**Screening of crystals with the Heusler structure for Fermi velocity**

The objective is to find, among 9 crystals with the Heusler structure, a crystal whose Fermi velocity is 8.94 ×10⁵ m/s within 0.20 ×10⁵ m/s. Each candidate is calculated separately with PBEsol in GPAW. Earlier calculations provide the volume per atom for each candidate. These values are given in the following table.

| candidate | volume per atom (Å³) |
|---|---|
| LiZrPt2 | 15.99 |
| TaGaNi2 | 12.94 |
| LuInAu2 | 19.75 |
| Mn2FeCo | 10.94 |
| Al2FeRh | 12.45 |
| AuPd2Ge | 15.48 |
| Ti2AlMo | 15.55 |
| TiMnCo2 | 11.95 |
| MgZn2Hg | 17.51 |

Within crystals with the Heusler structure, earlier results show a higher Fermi velocity for most of those with a larger volume per atom. This serves as a guide in choosing among the candidates.

The first candidate is Mn2FeCo, whose Fermi velocity comes out as 2.64 ×10⁵ m/s.

Since the result falls short of the target, the next candidate should have a larger volume per atom. This is Ti2AlMo (15.55 Å³), which gives 3.17 ×10⁵ m/s.

With the result too low, a candidate with a larger volume per atom is selected, namely LuInAu2 at 19.75 Å³. It yields 8.99 ×10⁵ m/s.

This is the crystal that was sought, and the search ends.